### Crystals that contain tin screened for a wanted volume per atom

This section identifies which of 13 crystals that contain tin has a volume per atom of 26.787 Å³, within 0.600 Å³. We calculated candidates one by one with PBEsol in VASP 6.6.1. The known mean atomic mass of every candidate is listed below.

\begin{tabular}{lr}
\hline
candidate & mean atomic mass (u) \\
\hline
Sn4PbS5 (I4/mmm) & 84 \\
Ge4Sn3C (R3m) & 82 \\
HfSnO4 (P4/nbm) & 60 \\
Sn7TeSe6 (C2/m) & 102 \\
CaLi2HfSn4 (P4/mmm) & 88 \\
Ti2SnPbO6 (P4/mmm) & 52 \\
KLaSnBiO6 (F-43m) & 60 \\
V2SiSnO8 (Imm2) & 31 \\
ZnSnS2 (Pmmm) & 62 \\
Mg3Hf4SnO12 (Im-3) & 55 \\
BaCuSnSe4 (I4mm) & 91 \\
Si2Ge9Sn (P3m1) & 69 \\
BaSrZrSnO6 (P4mm) & 53 \\
\hline
\end{tabular}

For crystals that contain tin, earlier results show that the volume per atom is mostly larger where the mean atomic mass is higher. The search made use of this.

The first candidate is ZnSnS2. Its volume per atom is 19.704 Å³. To raise the result, we chose Sn4PbS5, whose mean atomic mass is higher (84 u). This gives 24.047 Å³. A straight line through the last two results puts the target at a mean atomic mass of about 98 u. Of the remaining candidates, Sn7TeSe6 comes nearest (102 u). It gives 26.976 Å³. This is the crystal that was sought.